At which biaxial strain in the (001) plane does InCuTe2 (I-42d) have a volume per atom of 30.794 Å³? We accept a deviation of 0.050 Å³. The calculations use HSE06 in VASP. Only the settings -2, -1, 0, +1 and +2 % can be used for the runs.

Run 1 is at 0 %. We get 30.550 Å³. With +1 % we get 30.792 Å³. We chose this setting because the last value was too low and stretching a crystal usually gives it more volume. This lies within the tolerance. The search took two runs.